We seek the share of Se replaced by Te at which Ge2SeS (Pmn2_1) has a band gap of 0.845 eV, within 0.020 eV. The answer comes from HSE06 calculations in VASP. Before these calculations, the structures were relaxed with a different method, rev-vdW-DF2. The calculations can be done at 0, 25, 50, 75 and 100 % only.

First, a run at 25 %. It gives 1.123 eV. This lies above the target. To learn which way to go, a second run follows at 0 %. It yields 1.295 eV. A linear estimate from the last two runs points to about 65 %. We run the closest setting, 75 %, and get 0.900 eV. The step helped but was too small. Going on to 100 % gives 0.835 eV. The value falls within the tolerance. The search took four runs in all.

Each run is listed in the table below, in sequence.

| share replaced (%) | band gap (eV) |
|---|---|
| 25 | 1.123 |
| 0 | 1.295 |
| 75 | 0.900 |
| 100 | 0.835 |